**Searching crystals of space group I4/mmm that contain oxygen for a chosen volume per atom**

Which of 14 crystals of space group I4/mmm that contain oxygen has a volume per atom of 19.349 Å³, within 0.300 Å³? We calculate the volume per atom for one candidate at a time with CHGNet 0.3.0 in the chgnet package.

The mean atomic mass is already known for each candidate.

```
candidate      mean atomic mass (u)
Nd2FeO4                       58.33
MnCd2O4                       49.11
K2La2Ti3O10                   38.80
Sr2MnO4                       42.02
Sr2TiO4                       41.01
Sr2HfO4                       59.68
La2CoO4                       57.25
Ca4Sb2O                       59.98
Sr2ZrO4                       47.21
Sr2RuS2O2                     53.20
Ba2Ti2Fe2As4O                 72.52
Ta2O5                         63.13
Ba2Ti2Co2As4O                 73.09
Sr2RhO4                       48.88
```

In crystals of space group I4/mmm that contain oxygen, a higher mean atomic mass tends to come with a larger volume per atom. Earlier results show this, and it steers the next pick.

1. The first candidate is Ba2Ti2Fe2As4O. Its volume per atom comes out as 20.375 Å³.
2. We need to come down, so we choose Ta2O5, whose mean atomic mass is lower, at 63.13 u. This gives 19.188 Å³.

The target was 19.349 Å³, and this crystal meets it. We stop after two runs.